### The hunt through crystals that contain titanium for a given formation energy

The goal is a crystal with a formation energy of −3.097 eV/atom, within 0.100 eV/atom, from a pool of 11 crystals that contain titanium. Calculations with MS-B86bl, run in VASP 6.6.1, check the candidates one by one. The table shows the mean nearest-neighbour distance for every candidate, taken from earlier calculations.

| candidate | mean nearest-neighbour distance (Å) |
|---|---|
| Ba2HfTiO6 (Fm-3m) | 2.19 |
| TiIr7 (Fm-3m) | 2.71 |
| CaTiO3 (R-3) | 1.99 |
| Ti4W5 (P-3m1) | 2.63 |
| Ti2AlN (R-3m) | 2.28 |
| TiPd7 (Fm-3m) | 2.75 |
| TiN (P6_3/mmc) | 2.03 |
| TiN (zinc blende) | 1.99 |
| TiSn3O8 (Immm) | 2.02 |
| TiGe (Cmcm) | 2.57 |
| Ti2IrSi2 (P4/mbm) | 2.46 |

Within crystals that contain titanium, earlier results link a larger mean nearest-neighbour distance to a higher formation energy in most cases. That link steers the choice.

The first candidate is TiIr7, with a formation energy of −0.391 eV/atom. That is too high, so the next candidate should have a smaller mean nearest-neighbour distance: CaTiO3, at 1.99 Å. It gives −3.041 eV/atom. The value lies within the tolerance, which makes this crystal the answer to the search.